Exercise: tuning the mean nearest-neighbour distance of CrCuS2 (R3m) through the biaxial strain in the (0001) plane

Our target is a mean nearest-neighbour distance of 2.302 Å for CrCuS2 (R3m), with a tolerance of 0.001 Å. The quantity to vary is the biaxial strain in the (0001) plane. Calculations are done with PET-OMat-S in UPET. The allowed settings are 0, +1, +2 and +3 %, and no others.

Start with a run at 0 %. This gives 2.291 Å. Physics helps here: stretching a crystal usually moves its atoms apart. The current value is too low. So we move to +2 %. Its result is 2.302 Å. This lies within the tolerance, so we are done.